Notes on biaxial strain in the (11-20) plane and the target volume per atom of InAs (wurtzite)

The volume per atom of InAs (wurtzite) should come to 28.36 Å³ (tolerance 0.03 Å³). The biaxial strain in the (11-20) plane is varied, and each setting is calculated with GFN1-xTB in tblite. Calculations are limited to -1, -0.5, 0, +0.5 and +1 %.

Starting at 0 %, the calculation gives 28.11 Å³. So far the value is too low. Known from physics: stretching a crystal usually gives it more volume. Next run uses +0.5 % and gives 28.24 Å³. Straight-line estimate: +0.96 %. The run at +1 %, nearest to it, yields 28.36 Å³. This meets the target of 28.36 Å³. Search ends.